**Finding the share of P replaced by Sb that gives LiZnP (half-Heusler) a chosen longitudinal speed of sound**

Runs in SIESTA 5.4.2 with PBEsol are used to find the share of P replaced by Sb at which the longitudinal speed of sound of LiZnP (half-Heusler) comes to 5.60 km/s, to within 0.09 km/s. Runs are possible only at 0, 25, 50, 75 and 100 %.

A first run is made at 50 %. It gives 5.11 km/s.

This falls short, but a single run gives no direction. A second run, at 100 %, gives 4.37 km/s.

A straight line through the last two runs reaches the target at about 17 %. The nearest available setting, 25 %, gives 5.57 km/s.

That is within the tolerance, so the search ends here.